Which thickness of a film with (10-10) faces brings the density of states near the Fermi level of Ta2NbN3 (P-62m) to 0.38 states/eV per atom, give or take 0.03 states/eV per atom? The calculations below, done with PBEsol in Quantum ESPRESSO 7.5, settle it. Runs were only possible at 4.5, 9, 13.5 and 18 Å, so the answer is limited to those points.

First try: 18 Å, which gives 0.31 states/eV per atom. With the first run at the end of the range already too low, the search could only move one way. Running 9 Å gave 0.50 states/eV per atom. Since 9 Å and 18 Å bracket the target, I tried 13.5 Å, which lies between them, and got 0.40 states/eV per atom. That is within tolerance of the target, so the search stops here.